The pressure at which TaPt2Te6 (C2/m) has a density of 9.57 g/cm³ (tolerance 0.04 g/cm³) is determined from a series of rev-vdW-DF2 calculations with VASP 6.6.1. Calculations are available only at 0, 1.5, 3 and 4.5 GPa.

Run 1: 3 GPa, result 9.80 g/cm³. It is known that pressure raises the density. As the value so far is too high, the search continued with 0 GPa. The result was 9.25 g/cm³. By a linear estimate from the two latest runs, the target lies at about 1.7 GPa. The run is made at 1.5 GPa, the nearest possible setting, and gives 9.55 g/cm³. This is within the tolerance of the target, and the search ends.